# Finding the pressure at which ZrCo2Si2 (I4/mmm) reaches a given longitudinal speed of sound

The question was which pressure gave ZrCo2Si2 (I4/mmm) a longitudinal speed of sound of 7.85 km/s, within 0.04 km/s. It was answered with calculations using PET-OMAD-S in UPET 0.3.1. The workflow allowed runs at 0, 5, 10, 15 and 20 GPa and at no other settings.

The first run, at 0 GPa, gave 6.95 km/s. The first run sat at one end of the range of settings and fell short of the target. With settings left on one side only, 5 GPa was chosen next. It gave 7.21 km/s. From the last two runs, a linear estimate placed the target near 17.3 GPa. The nearest available setting, 15 GPa, gave 7.65 km/s. A linear estimate from the last two runs put the target at about 19.5 GPa, so the next run was made at the nearest available setting, 20 GPa. It gave 7.83 km/s. The tolerance was met at this point, and the search ended.

Each run from the steps above appears in the table below, listed in the order of execution.

```
pressure (GPa)  longitudinal speed of sound (km/s)
0                                             6.95
5                                             7.21
15                                            7.65
20                                            7.83
```